Search among crystals of space group Pm that contain oxygen for a specified mean nearest-neighbour distance

To find which of 13 crystals of space group Pm that contain oxygen has a mean nearest-neighbour distance of 1.68 Å within 0.01 Å, calculations with AM05 in SIESTA 5.4.2 were carried out candidate by candidate. The candidates are listed below together with their known mean atomic mass.

| candidate | mean atomic mass (u) |
|---|---|
| Rb2PNO6 | 31 |
| TiRuWMoO8 | 46 |
| TiNbWMoO8 | 46 |
| BaSrZrTiO6 | 46 |
| Na2PNO6 | 19 |
| K2PNO6 | 22 |
| TaSbO5 | 55 |
| ZnBe3SO3 | 22 |
| Mg2Zn5CdO8 | 38 |
| Zn5Cd3O8 | 50 |
| HfTiWMoO8 | 53 |
| Mg2ZnCdO4 | 36 |
| Cs2PNO6 | 41 |

Among crystals of space group Pm that contain oxygen, a higher mean atomic mass has been found in earlier results to go mostly with a larger mean nearest-neighbour distance, and the choice of candidates was guided accordingly.

1. First, HfTiWMoO8 was calculated, yielding a mean nearest-neighbour distance of 1.98 Å.
2. As the value exceeded the target, Rb2PNO6, whose mean atomic mass is lower at 31 u, was calculated next and gave 1.68 Å.

This crystal was therefore identified as the one sought, after two runs.